Search across 11 crystals that contain yttrium. Target formation energy: -0.63 eV/atom ± 0.09 eV/atom. Each candidate is run with PBEsol in Quantum ESPRESSO.

For each candidate, mean nearest-neighbour distance is already known from earlier calculations:

| candidate | structure | mean nearest-neighbour distance (Å) |
|---|---|---|
| YScGa2N4 | P4mm | 2.03 |
| YCo5 | P6/mmm | 2.46 |
| YRu2Si2 | I4/mmm | 2.51 |
| YScAl4N6 | Cm | 1.93 |
| Y6ScGaN8 | C2/m | 2.34 |
| Y2TaNbO8 | C222 | 2.00 |
| Y2AlIn3N6 | Cm | 2.18 |
| YAu2Si2 | I4/mmm | 2.56 |
| YTi2AgO6 | Pmn2_1 | 1.98 |
| YSc2Ga2N5 | I4mm | 2.10 |
| YScAl2N4 | Fmmm | 2.11 |

Earlier results on crystals that contain yttrium show a trend: where mean nearest-neighbour distance is larger, formation energy is mostly higher. Candidates are chosen with this in mind. The first crystal calculated is YRu2Si2, with a formation energy of -0.93 eV/atom. The result is below target, so YAu2Si2, with a larger mean nearest-neighbour distance of 2.56 Å, is next. It gives -0.65 eV/atom. This crystal meets the target within tolerance. The search stops here.